# Minimum direct gap of crystals that contain sulfur: search for a target value

To find which of 16 crystals that contain sulfur has a minimum direct gap of 1.473 eV within 0.100 eV, candidates are calculated singly with optB86b-vdW in VASP 6.6.1.

Below is the volume per atom of each candidate, taken from earlier calculations.

```json
[
  {"candidate": "ZnSnS2", "structure": "R3m", "volume per atom (Å³)": 24.720},
  {"candidate": "Zn2CdS3", "structure": "Imm2", "volume per atom (Å³)": 21.486},
  {"candidate": "W3MoS8", "structure": "Imm2", "volume per atom (Å³)": 17.967},
  {"candidate": "Zn3PbTeSe2S", "structure": "Pm", "volume per atom (Å³)": 26.745},
  {"candidate": "LiAgB2S4", "structure": "I-4", "volume per atom (Å³)": 15.430},
  {"candidate": "Ge2TeS", "structure": "R3m", "volume per atom (Å³)": 23.770},
  {"candidate": "WSeS", "structure": "P-3m1", "volume per atom (Å³)": 19.312},
  {"candidate": "Cd5Se3S2", "structure": "I-4m2", "volume per atom (Å³)": 27.570},
  {"candidate": "BeS", "structure": "NiAs type", "volume per atom (Å³)": 12.371},
  {"candidate": "ZnS", "structure": "P6_222", "volume per atom (Å³)": 17.861},
  {"candidate": "WTeS", "structure": "R3m", "volume per atom (Å³)": 21.225},
  {"candidate": "Bi3SbS6", "structure": "R-3m", "volume per atom (Å³)": 25.602},
  {"candidate": "TiPtSe2S2", "structure": "Pm", "volume per atom (Å³)": 20.253},
  {"candidate": "BeS", "structure": "wurtzite", "volume per atom (Å³)": 14.444},
  {"candidate": "TaVS5", "structure": "P2_1/m", "volume per atom (Å³)": 26.041},
  {"candidate": "PtS2", "structure": "CdI2 type", "volume per atom (Å³)": 18.212}
]
```

Among crystals that contain sulfur, a larger volume per atom has mostly gone with a smaller minimum direct gap in earlier results. The search uses this to pick the next candidate. PtS2 comes first and gives a minimum direct gap of 0.698 eV. This is too low, so a crystal with a smaller volume per atom is next: LiAgB2S4, at 15.430 Å³. It gives 2.532 eV. A straight line through the last two points suggests a volume per atom of about 17.036 Å³, so ZnS, with 17.861 Å³, is next. It gives 1.641 eV. Linear estimation places the target at a volume per atom near 18.319 Å³. Among the candidates left, W3MoS8 lies nearest, at 17.967 Å³, and its result is 1.532 eV. The target is met by W3MoS8, at 1.532 eV, after four runs.